### Finding the biaxial strain in the (110) plane that gives Ba2ZrTiO6 (Fm-3m) a chosen volume per atom

Which biaxial strain in the (110) plane gives Ba2ZrTiO6 (Fm-3m) a volume per atom of 14.08 Å³, within 0.03 Å³? To find out, we calculate the volume per atom with SevenNet-l3i5+D3(BJ) in SevenNet 0.13.0 at several settings. We can carry out runs at -1.6, -0.8, 0, +0.8 and +1.6 % and at no other settings.

Starting at 0 %, we find 13.94 Å³. So far the value is too low. Physics gives a clear hint here: stretching a crystal usually gives it more volume. Following that hint, we move to +0.8 % and obtain 14.09 Å³. This meets the tolerance, and no further runs are needed.